The 9 candidates are films that contain nitrogen, and the aim is an ionisation energy of 3.91 eV within 0.07 eV. Calculations use PBE in the unnamed code, one candidate per run. Values of mean nearest-neighbour distance from earlier calculations are given for each candidate in the table below.

```
candidate       crystal structure    film  mean nearest-neighbour distance (Å)
Sc3Al2N5(010)                Immm   6.6 Å                                 2.12
SiGeSnN4(010)              P2_1/m   7.9 Å                                 1.79
Al3AsN2(100)                 Imm2   9.9 Å                                 1.97
AlGaAsN(11-20)               P3m1   9.0 Å                                 2.03
ScAlIn2N4(010)                 Cm   6.9 Å                                 1.97
InBPN(11-20)                 P3m1   8.4 Å                                 1.77
Sc2InN3(10-10)              P-3m1   8.4 Å                                 2.10
SiGeN2O(001)                 P2_1   9.7 Å                                 1.71
Al2BN3(100)                Cmc2_1  13.4 Å                                 1.69
```

Previous results for films that contain nitrogen indicate that a larger mean nearest-neighbour distance mostly comes with a lower ionisation energy. Candidates were chosen with this in mind.

The first candidate is InBPN(11-20), with an ionisation energy of 4.83 eV. To bring the result down, Al3AsN2(100) is calculated next, with a larger mean nearest-neighbour distance of 1.97 Å. It gives 5.16 eV. For Al3AsN2(100), the result went the wrong way, contrary to expectation from the mean nearest-neighbour distance. Other factors evidently play a part. The search is continued. Since the last value exceeds the target, a candidate with a larger mean nearest-neighbour distance is chosen. Sc3Al2N5(010) (2.12 Å) gives 3.88 eV. The target of 3.91 eV is met by this crystal. The search is complete after three runs.